SrSbP (P4/nmm): the volume per atom as a function of the share of P replaced by Bi

This search looks for the share of P replaced by Bi at which the volume per atom of SrSbP (P4/nmm) equals 35.0 Å³, with a tolerance of 0.3 Å³. The calculations are done with MACE-MPA-0 in MACE. Results can be obtained at 0, 25, 50, 75 and 100 %, but not at intermediate settings.

Starting at 0 %, the calculation returns 29.5 Å³. A value too low at the extreme setting leaves settings on one side only. Of these, 50 % comes next. Its result is 33.2 Å³. By a linear estimate from the two most recent runs, the target lies at about 74 %. At 75 %, the nearest available setting, the result is 34.9 Å³. With the target at 35.0 Å³, the result falls within the tolerance. The search therefore stops.